I searched 15 films that contain silicon for a work function of 3.3 eV within 0.1 eV. The work function of each candidate was computed individually with PBEsol in Quantum ESPRESSO.

Earlier calculations provide the following values of the mean nearest-neighbour distance for the candidates.

<table>
<tr><th>candidate</th><th>crystal structure</th><th>film</th><th>mean nearest-neighbour distance (Å)</th></tr>
<tr><td>MoSiGe(110)</td><td>I4mm</td><td>6.9 Å</td><td>2.56</td></tr>
<tr><td>TiTaAlSi(11-20)</td><td>–</td><td>7 Å, Al at the surface</td><td>2.51</td></tr>
<tr><td>HfTiSi2(010)</td><td>Pmc2_1</td><td>5.1 Å</td><td>2.50</td></tr>
<tr><td>Pt2SiGe(010)</td><td>P2_1/m</td><td>3.7 Å</td><td>2.44</td></tr>
<tr><td>NbV2Si6(001)</td><td>C222</td><td>12.8 Å</td><td>2.48</td></tr>
<tr><td>Ti4CuSi3(001)</td><td>–</td><td>10 Å, Cu at the surface</td><td>2.44</td></tr>
<tr><td>TiSiGe(110)</td><td>F222</td><td>6.3 Å</td><td>2.45</td></tr>
<tr><td>Pd2Si(10-10)</td><td>P-62m</td><td>11.2 Å</td><td>2.41</td></tr>
<tr><td>TiNiSi2(100)</td><td>Pmmn</td><td>3.8 Å</td><td>2.33</td></tr>
<tr><td>WMoSi3Ge(010)</td><td>Amm2</td><td>6.8 Å</td><td>2.54</td></tr>
<tr><td>Zr2Si(101)</td><td>I4/mcm</td><td>6.2 Å</td><td>2.70</td></tr>
<tr><td>CoPtSi4(11-20)</td><td>R-3m</td><td>7.7 Å</td><td>2.32</td></tr>
<tr><td>HfPdSi(001)</td><td>Pnma</td><td>15.0 Å</td><td>2.55</td></tr>
<tr><td>TiNiSi(110)</td><td>half-Heusler</td><td>5.9 Å</td><td>2.32</td></tr>
<tr><td>CoRuSiGe(100)</td><td>P2_1</td><td>9.3 Å</td><td>2.36</td></tr>
</table>

Among films that contain silicon, a larger mean nearest-neighbour distance has mostly gone with a smaller work function in earlier results. This guided the choice of candidates.

A first calculation for CoRuSiGe(100) gave 4.5 eV. To bring the value down, I chose HfPdSi(001), whose mean nearest-neighbour distance is larger at 2.55 Å. Its result was 3.9 eV. As the result was above the target, the next candidate needed a larger mean nearest-neighbour distance. Zr2Si(101), with 2.70 Å, gave 3.3 eV. With this result inside the tolerance, this crystal is the one sought, found after three runs.